Selecting a crystal from crystals of space group I-4 by its mean nearest-neighbour distance

In this protocol the mean nearest-neighbour distance of 10 crystals of space group I-4 is calculated one crystal after the other with PBEsol in VASP until one of them reaches 2.24 Å within 0.05 Å. Already available for every candidate is the mean atomic mass, listed in the following table.

| candidate | mean atomic mass (u) |
|---|---|
| Zn2GaPN4 | 35.9 |
| Ge5SnN8 | 42.4 |
| ZrGeSn2O8 | 44.1 |
| HgAl2Se4 | 81.5 |
| Na2HgI4 | 107.7 |
| GaInAg2Te4 | 113.8 |
| NaLiGa2Te4 | 85.0 |
| NaLi3H8N4 | 6.7 |
| BPO4 | 17.6 |
| Sc2CuAgS4 | 48.7 |

Earlier results for crystals of space group I-4 show that those with a higher mean atomic mass mostly also have a larger mean nearest-neighbour distance, and this guides the choice of the next candidate.

The search starts with NaLiGa2Te4, whose mean nearest-neighbour distance is calculated to be 2.69 Å.

To bring the value down toward the target, a crystal with a lower mean atomic mass is chosen next: Sc2CuAgS4, at 48.7 u, which gives 2.35 Å.

By a straight line through the last two results, the target lies near a mean atomic mass of 37.0 u. Zn2GaPN4 comes closest among the rest (35.9 u) and gives 1.79 Å.

The straight line through the last two results hits the target near 46.2 u in mean atomic mass. Of the crystals left, ZrGeSn2O8 is nearest, with 44.1 u. It comes out at 1.93 Å.

In total, four runs were carried out, and the search ends without locating the wanted crystal. From the trend in the results and the guiding rule, its mean atomic mass ought to lie between 44.1 u and 48.7 u, but the remaining candidates all fall outside this window. The nearest value found belongs to Sc2CuAgS4 and amounts to 2.35 Å.